Finding a crystal with a required shear modulus among crystals that contain strontium

In this example we ask which of 11 crystals that contain strontium has a shear modulus of 34.74 GPa, within 3.00 GPa. The shear modulus is calculated for one candidate at a time, using PBE in GPAW. We start from earlier calculations, which provide the mean nearest-neighbour distance of each candidate. The following table summarizes them.

| candidate | mean nearest-neighbour distance (Å) |
|---|---|
| SrAgHSe (P4/nmm) | 2.653 |
| SrReH9 (P6_3/mmc) | 1.778 |
| BaSrPb6 (Fm-3m) | 3.602 |
| SrSi2 (CdI2 type) | 2.684 |
| SrPbF4 (R-3m) | 2.548 |
| Sr2ZrTiO6 (Fm-3m) | 2.161 |
| SrCaSn2O6 (Fm-3m) | 2.208 |
| BaSrCl4 (Pmmn) | 3.065 |
| Sr2TiPbO6 (P4mm) | 2.087 |
| BaSrCl4 (P4/mmm) | 3.094 |
| Sr2MgWO6 (Fm-3m) | 2.123 |

To choose among the candidates, we can draw on earlier results for crystals that contain strontium. In these, crystals with a larger mean nearest-neighbour distance mostly have a lower shear modulus.

1. For the first run we choose SrCaSn2O6, and obtain 87.21 GPa.
2. The result exceeds the target. Following the rule of thumb, we move to a larger mean nearest-neighbour distance and calculate BaSrCl4 (P4/mmm), whose mean nearest-neighbour distance is 3.094 Å. The result is 12.11 GPa.
3. A linear estimate from the last two results suggests a mean nearest-neighbour distance of roughly 2.827 Å. Among those left, SrSi2 is the nearest, at 2.684 Å. Its result is 33.22 GPa.

Since the value lies within the tolerance, this is the crystal we set out to find. In total the search required three runs.